This search asks which strain along [1-100] under uniaxial stress gives GaN (wurtzite) a uniaxial stress of 3.147 GPa, with a tolerance of 0.700 GPa. The answer comes from a series of calculations with PET-MAD-S 1.6 in UPET 0.3.1. Only -2.4, -1.2, +1.2 and +2.4 % are available as settings for the runs, and any answer must be chosen from among them.

We begin with a first run at -2.4 %, which gives -7.093 GPa. Because the current value is too low, we need to push it the other way. Here a basic physical fact helps: more stretching needs more tensile stress. Following it, we choose +1.2 % and obtain 3.459 GPa.

That result is close enough to the target, 3.147 GPa, and the search ends after two runs. For a more precise answer, interpolation between the runs puts exactly 3.147 GPa at about +1.09 %.